# Finding a crystal with a set volume per atom among crystals of two elements

Among 16 crystals of two elements, which reaches a volume per atom of 22.572 Å³ to within 0.700 Å³? GPAW calculations with revPBE, one candidate at a time, will tell. The mean atomic mass of each candidate, known beforehand, is listed below.

```
candidate    structure  mean atomic mass (u)
Ag3Pt       Cu3Au type                129.67
NaAu2      cubic Laves                138.98
Au2Pb      cubic Laves                200.38
NbP            WC type                 61.94
TaC        zinc blende                 96.48
Ga2O3             C2/m                 37.49
LaPt5           P6/mmm                185.72
GaP        zinc blende                 50.35
ZrAs       zinc blende                 83.07
BeO           wurtzite                 12.51
SnSb            P6/mmm                120.23
SiC             P6_3mc                 20.05
Pt3Sn       Cu3Au type                175.99
ZrO2          P4_2/nmc                 41.07
NiSi2         fluorite                 38.29
TiSe         NiAs type                 63.42
```

Among crystals of two elements, a higher mean atomic mass has mostly gone with a larger volume per atom in earlier results, and the search uses this.

The first candidate is TaC, with a volume per atom of 14.279 Å³.

The result is below the target. We move to a higher mean atomic mass and take LaPt5 (185.72 u), which gives 19.294 Å³.

The value falls short of the target, so the next candidate has a higher mean atomic mass. Au2Pb, at 200.38 u, gives 22.936 Å³.

This crystal matches the target value 22.572 Å³, so the search stops after three runs.